The goal is to find the pressure at which the mean nearest-neighbour distance of Ni4SiGe (P-6m2) comes to 2.326 Å, give or take 0.001 Å. The tool for this is PET-MAD-S 1.6, run in UPET. Runs were possible at a fixed set of values, namely 0, 2.5, 5 and 7.5 GPa.

We start at 5 GPa. The result is 2.308 Å. The result is too low. Basic physics says that pressure usually brings the atoms closer together. This makes 0 GPa the sensible next setting. It returns 2.326 Å. At 0 GPa, the result is 2.326 Å. That meets the target of 2.326 Å. The search took two runs.